The task is to find the biaxial strain in the (010) plane at which Na6BrCl5 (Cmmm) has a mean nearest-neighbour distance of 2.8269 Å, to within 0.0010 Å. The calculations use PBE in VASP. Only the settings -1.5, -1, -0.5 and 0 % are available for runs.

A first run at -0.5 % returns 2.8377 Å. The value so far is too high. Since stretching a crystal usually moves its atoms apart, the next run uses -1 %. It gives 2.8302 Å. The direction was right, the step too short. Going further to -1.5 % gives 2.8227 Å. The settings -1.5 % and -1 % are neighbours, and the target of 2.8269 Å lies between their results. Neither result is within the tolerance. The closest is -1 %, with 2.8302 Å. A straight line between the two results reaches the target at about -1.22 %.

The table below lists all runs described above, in the order in which they were made.

| strain (%) | mean nearest-neighbour distance (Å) |
|---|---|
| -0.5 | 2.8377 |
| -1 | 2.8302 |
| -1.5 | 2.8227 |